This entry searches 13 crystals that contain oxygen for one with an effective electron mass of 0.19 mₑ, allowing 0.03 mₑ. I calculate candidates in turn with PBE, using VASP 6.6.1. Earlier calculations provide the band gap for all candidates, listed here.

| candidate | band gap (eV) |
|---|---|
| NaAlGaAgO4 (P3m1) | 0.51 |
| Zn3AlGa2In3O12 (Cm) | 1.31 |
| ScTaO4 (C2/m) | 3.56 |
| Na5Ag3O4 (I4/mmm) | 0.40 |
| AlGaCd3SnO8 (Cm) | 0.64 |
| Na4SiGeS5O (Cm) | 2.20 |
| LaLu2AlO6 (Amm2) | 3.47 |
| KLa2TaO6 (P4mm) | 2.07 |
| AlInO3 (R-3) | 2.40 |
| ZnPdO2 (Pmna) | 0.90 |
| AlPO4 (P3_121) | 5.61 |
| La5AlO9 (R3) | 3.92 |
| Si2SnCO8 (P3) | 2.62 |

For crystals that contain oxygen, those whose band gap is larger have mostly had an effective electron mass that is larger as well, according to earlier results. That guides which candidate comes next.

KLa2TaO6 is calculated first and gives 0.46 mₑ.

Since the value is too high, a smaller band gap is needed. Zn3AlGa2In3O12 has 1.31 eV and gives 0.20 mₑ.

So this is the crystal that fits the target of 0.19 mₑ. The search ends after two runs.